The aim here is to find the pressure at which the density of Ba2TeO (P3m1) reaches 4.456 g/cm³, within 0.040 g/cm³. Calculations with SevenNet-0 in SevenNet provide the answer. Because runs can only be performed at 0, 1.5, 3 and 4.5 GPa, the question comes down to choosing among these settings.

Starting at 0 GPa, the calculation returns 4.184 g/cm³.

It is known that pressure raises the density. Since the value found so far is too low, the search shifts accordingly to 3 GPa, where the result is 4.748 g/cm³.

On a linear estimate, the target lies at about 1.4 GPa. The nearest setting that can be used is 1.5 GPa, and it gives 4.453 g/cm³.

With that, the target of 4.456 g/cm³ is met within the tolerance, and three runs turned out to be enough.